**Screening crystals of three elements by elastic constant C11**

Among 15 crystals of three elements, we look for an elastic constant C11 of 82.9 GPa, within 20.0 GPa. Calculations with vdW-DF in SIESTA test the candidates one after another. Earlier calculations give the volume per atom of each candidate. The table lists them.

| candidate | structure | volume per atom (Å³) |
|---|---|---|
| HfTaC2 | P-4m2 | 15.3 |
| MgTaO3 | cubic perovskite | 13.0 |
| Al2PN | P3m1 | 15.8 |
| LiLaAg | P-6m2 | 26.1 |
| PbTiO3 | cubic perovskite | 12.9 |
| LaNiAg | P-6m2 | 23.6 |
| TaZnO3 | cubic perovskite | 12.9 |
| NaReO4 | I4_1/amd | 17.5 |
| HfPbO3 | cubic perovskite | 14.8 |
| SnPbO3 | cubic perovskite | 14.9 |
| LiIn2Ir | Heusler | 18.4 |
| TaHgO3 | cubic perovskite | 13.4 |
| LaZnAg | P-6m2 | 25.3 |
| HfNbC2 | P4/mmm | 12.2 |
| ZrNbC2 | P4/mmm | 12.5 |

Earlier results for crystals of three elements show a trend. Those with a larger volume per atom mostly have a lower elastic constant C11. This guides the choice.

1. Candidate one is HfNbC2. Its calculated elastic constant C11 is 499.4 GPa.
2. The value is above the target. Next is LaZnAg, with a larger volume per atom of 25.3 Å³. It gives 91.4 GPa.

The result matches 82.9 GPa within the tolerance. The search among the crystals stops here.